Target: a volume per atom of 16.017 Å³ ± 0.010 Å³ for K2CoAgF6 (Fm-3m). The setting varied is biaxial strain in the (001) plane, and each run is a PBE calculation in SIESTA. The available settings are limited to -0.5, 0, +0.5 and +1 %.

Starting at 0 %, the value obtained is 15.823 Å³. It is known that stretching a crystal usually gives it more volume. As the value at this point was too low, +0.5 % was chosen next and returned 15.917 Å³. The last two runs, joined by a straight line, point to about +1.03 %. Taking the nearest available setting, +1 %, gives 16.015 Å³. The result falls within the tolerance, which completes the search.